# Screening films with (11-20) faces for a target ionisation energy

The task is to find, among 13 films with (11-20) faces, one with an ionisation energy of 8.287 eV to within 0.070 eV. I run HSE06 in VASP for one candidate after another. The crystal structures used here had been relaxed beforehand with PBE.

From earlier calculations I already have the band gap for every candidate:

| candidate | crystal structure | film | band gap (eV) |
|---|---|---|---|
| AlIn2P3(11-20) | P3m1 | 6.2 Å | 1.4 |
| Al2Ga3P5(11-20) | R3m | 7.8 Å | 2.1 |
| Cs2GaAgCl6(11-20) | P-3m1 | 14.8 Å | 3.7 |
| Cs2PdC2(11-20) | P-3m1 | 11.5 Å | 1.6 |
| SrMgTeSe(11-20) | R3m | 8.7 Å | 2.6 |
| Al5As4P(11-20) | R3m | 8.0 Å | 1.9 |
| MgGeN2(11-20) | P3m1 | 9.7 Å | 1.9 |
| SiPbC2(11-20) | P3m1 | 5.1 Å | 0.8 |
| PbAs2O6(11-20) | P-31m | 10.0 Å | 4.2 |
| SnPbTe2(11-20) | R-3m | 4.6 Å | 1.4 |
| ZnBe3Te2S2(11-20) | R3m | 7.7 Å | 3.0 |
| Cd3TeSeS(11-20) | P3m1 | 6.6 Å | 2.3 |
| Hg2TeSe(11-20) | P3m1 | 9.1 Å | 1.3 |

For films with (11-20) faces, earlier results link a larger band gap to a higher ionisation energy in most cases. I pick candidates with this in mind.

I start with Hg2TeSe(11-20), which gives 5.790 eV. That is too low, so I take a crystal with a larger band gap next: ZnBe3Te2S2(11-20), whose band gap is 3.0 eV. It gives 6.026 eV. Since this falls short, the next candidate should have a larger band gap. I choose PbAs2O6(11-20), at 4.2 eV, and get 8.277 eV. This is the crystal I was looking for, so the search ends here.